Which of 9 crystals of three elements reaches a band gap of 4.8 eV, within 0.2 eV? To answer this, the band gap is calculated with LDA in ABINIT 10.8.3, one candidate after another.

For each of the candidates, the formation energy is known from previous calculations, as summarised in the table that follows.

```
candidate         structure  formation energy (eV/atom)
CaSnO3                  R3m                      -2.429
VAlFe2              Heusler                      -0.516
Al2NiCu                 R3m                      -0.114
TiGeO4                F-43m                      -2.535
SrHfS3     cubic perovskite                      -1.841
BaWO4                I4_1/a                      -2.953
LiBr2F               P4/mmm                      -1.377
Mg3ZnSe4               P3m1                      -1.081
SrCaS2                 R-3m                      -2.336
```

Previous results for crystals of three elements suggest an opposing trend: where the formation energy is higher, the band gap is mostly smaller, and the search draws on this.

The first crystal calculated is Al2NiCu, which gives 0.0 eV. Since this is too low, a crystal with a lower formation energy is taken next: TiGeO4, with a formation energy of -2.535 eV/atom, which gives 4.5 eV. A straight line through the last two results puts the target at a formation energy of about -2.696 eV/atom. Among the remaining candidates, BaWO4 comes nearest, with -2.953 eV/atom, and it gives 4.7 eV. It follows that this is the crystal being looked for, found after three runs.